Target density of states near the Fermi level within crystals that contain iridium

Among 12 crystals that contain iridium, one with a density of states near the Fermi level of 1.5 states/eV per atom is sought. The tolerance is 0.1 states/eV per atom. Calculations run one by one with SIESTA 5.4.2 and LDA. Relaxation of the structures was done separately, with PBEsol. The candidates and their known mean atomic masses are listed below.

| candidate | mean atomic mass (u) |
|---|---|
| Al3Cu2Ir (P4/mmm) | 66.71 |
| Co2IrSi3 (P4/mmm) | 65.72 |
| Pt2RhIr (P3m1) | 171.32 |
| RhIr3 (P-6m2) | 169.89 |
| Fe3NiPtIr (P4mm) | 102.25 |
| Ti6AuIr (Pm-3) | 84.55 |
| Co2NiIrGe4 (Pm) | 82.41 |
| RhIrO4 (Cmmm) | 59.85 |
| Al2CoIr (Heusler) | 76.28 |
| LiGa2Ir (Heusler) | 84.65 |
| Li3Hf2Ir3B (R3m) | 107.25 |
| AlCuIr (Imma) | 94.25 |

This search draws on earlier results for crystals that contain iridium. In those, the density of states near the Fermi level was mostly higher when the mean atomic mass was higher. The next candidate is chosen accordingly. First, Co2IrSi3 is calculated. It gives 0.7 states/eV per atom. This is below the target. The next candidate should have a higher mean atomic mass. The choice is RhIr3 (169.89 u), which gives 1.3 states/eV per atom. The value is too low. The search moves to a higher mean atomic mass. For Pt2RhIr, with 171.32 u, the result is 1.4 states/eV per atom. This result meets the target of 1.5 states/eV per atom. The search ends with this crystal.